## Finding the strain along [100] under uniaxial stress that gives NbW7 (P-4m2) a chosen volume per atom

At which strain along [100] under uniaxial stress does the volume per atom of NbW7 (P-4m2) come to 16.610 Å³, within 0.010 Å³? The following runs with LAK in VASP 6.6.1 settle this. Runs are limited to -0.8, 0, +0.8 and +1.6 %, and no other setting can be chosen.

The search begins with a run at +0.8 %, which gives 16.754 Å³. The current value is too high. Since stretching a crystal usually gives it more volume, the next setting has to lie on the side that corrects this, which is 0 %. It gives 16.679 Å³. A linear estimate based on the last two runs points to about -0.74 %. At -0.8 %, the closest setting available, we obtain 16.604 Å³. The result is within the tolerance, which ends the search.